The task is to find, among 13 crystals that contain calcium, a crystal whose maximum zone-centre phonon frequency without LO shift is 493.5 cm⁻¹, to within 20.0 cm⁻¹. Each candidate is calculated in turn with SevenNet-l3i5 in SevenNet. We begin with what is already known. Earlier calculations provide the volume per atom for every candidate, and these values are collected here.

| candidate | volume per atom (Å³) |
|---|---|
| Ca2MgCd2HgO6 (Cm) | 15.793 |
| Ca3TiAs2C (P-6m2) | 22.820 |
| CaSnBi2O6 (R-3) | 15.583 |
| Ca5Te4O (I4/mmm) | 29.773 |
| CaZrO3 (P4mm) | 14.856 |
| BaCaRu2O6 (P4/mmm) | 12.721 |
| CaPd2Si2 (I4/mmm) | 17.736 |
| BaCaRuBO6 (F-43m) | 10.966 |
| CaFeH3 (cubic perovskite) | 8.748 |
| Ca2CdNiO6 (P4/mmm) | 12.681 |
| Ca2TiPbO6 (Amm2) | 14.313 |
| SrCaHf2O6 (I-42m) | 13.515 |
| CaOsO3 (I4/mcm) | 11.913 |

For crystals that contain calcium, a larger volume per atom has mostly gone together with a lower maximum zone-centre phonon frequency without LO shift in earlier results. We use this to decide which candidate to try.

For the first candidate, SrCaHf2O6, the maximum zone-centre phonon frequency without LO shift is 804.7 cm⁻¹. Too high. Ca3TiAs2C, with a larger volume per atom of 22.820 Å³, comes next. It yields 475.5 cm⁻¹. With this result the search ends: this crystal is the one that was looked for.